# Targeting a given minimum direct gap within crystals of space group Cm

To find a crystal with a minimum direct gap of 1.291 eV within 0.060 eV among 12 crystals of space group Cm, candidates are calculated one after another with PBE+D3(BJ) in GPAW 26.7.0.

Earlier calculations provide the volume per atom of all candidates, as summarized below.

| candidate | volume per atom (Å³) |
|---|---|
| Ga6SeS5 | 22.285 |
| Sb4AsTe4Br | 30.127 |
| AsPBr4N2 | 28.296 |
| Ga5InTe6 | 30.539 |
| AlGa4InAs6 | 23.900 |
| AlInSe3 | 23.881 |
| InCuI3Br | 31.660 |
| Sc3BiTe5Se | 28.178 |
| Ga3TeSe2 | 26.404 |
| MoTeSe | 21.862 |
| AlInS3 | 20.679 |
| Ga3SbAsP | 23.979 |

For crystals of space group Cm, earlier results link a larger volume per atom with a smaller minimum direct gap in most cases, which indicates where to look next. Calculation starts with Sc3BiTe5Se, whose minimum direct gap comes out at 0.450 eV. The next candidate, AlInSe3, has a smaller volume per atom of 23.881 Å³, chosen because the last result was too low. Its result is 1.272 eV. This is the crystal sought, and the search ends.